The aim is to find which of 9 crystals that contain gallium has a formation energy of -1.3120 eV/atom, within 0.0600 eV/atom. The formation energy is calculated for one candidate at a time with r2SCAN+D3(BJ)-ATM in the unnamed code. Values of the mean nearest-neighbour distance from earlier calculations are available for the candidates and are summarised below.

| candidate | structure | mean nearest-neighbour distance (Å) |
|---|---|---|
| Ga3InO6 | R-3 | 1.95 |
| AlGaCu2O4 | R-3m | 1.87 |
| GaInAg2O4 | C2/m | 2.04 |
| Ga4Cu2P2SeS3 | C2 | 2.31 |
| Mg2VGaP4 | I-4 | 2.34 |
| Ga3InAsN3 | Amm2 | 2.03 |
| AlGa2InAs4 | Amm2 | 2.47 |
| Ga4In4Bi3SbAs4 | R3m | 2.56 |
| AlGa2As3 | Imm2 | 2.44 |

Among crystals that contain gallium, a larger mean nearest-neighbour distance has mostly gone together with a higher formation energy in earlier results, and the choice was made accordingly.

1. The first candidate is Ga4Cu2P2SeS3, with a formation energy of -0.6355 eV/atom.
2. Since the value is too high, the next candidate should have a smaller mean nearest-neighbour distance. GaInAg2O4 (2.04 Å) is chosen and gives -1.3195 eV/atom.

Since the result agrees with -1.3120 eV/atom, this crystal is the one that was looked for.